I looked for the shear strain between [11-20] and [1-100] at which the mean nearest-neighbour distance of HfTiN2 (P-6m2) reaches 2.1773 Å, within 0.0009 Å, by calculating it with r2SCAN in VASP. Only 0, +0.75, +1.5 and +2.25 % can be used as settings.

A first run at 0 % results in 2.1841 Å. First run: an extreme setting, and the value is too high. There is nothing further out in that direction, so the search moves the other way. +0.75 % gives 2.1779 Å. This is within the tolerance of the target, so I stopped the search here.